Runs with PET-MAD-S 1.6 in UPET determine at which pressure the mean nearest-neighbour distance of HfTiSnPbO6 (F-43m) equals 2.121 Å, within 0.002 Å. We can run calculations only at 0, 3, 6 and 9 GPa.

At 0 GPa, the first calculation yields 2.145 Å.

Because pressure usually brings the atoms closer together, a result that is too high points to 6 GPa as the next setting. That run gives 2.121 Å.

This value falls within the tolerance, and the search concludes.